This report covers a search for the pressure that gives Cr (bcc) a lattice parameter a of 2.787 Å within 0.001 Å, based on PBEsol calculations in VASP 6.6.1. The search is confined to 0, 2, 4, 6 and 8 GPa, since runs are possible at these settings only.

The initial calculation is made at 0 GPa and returns 2.812 Å. Status: the value is too high. It is known that pressure usually shortens the lattice parameters. Setting 4 GPa lies on the side this indicates, and its result is 2.799 Å. A straight line through the two latest points meets the target near 7.7 GPa, so 8 GPa is chosen. Result: 2.787 Å. The search ends here, since the result is close enough to the target. Total: three runs.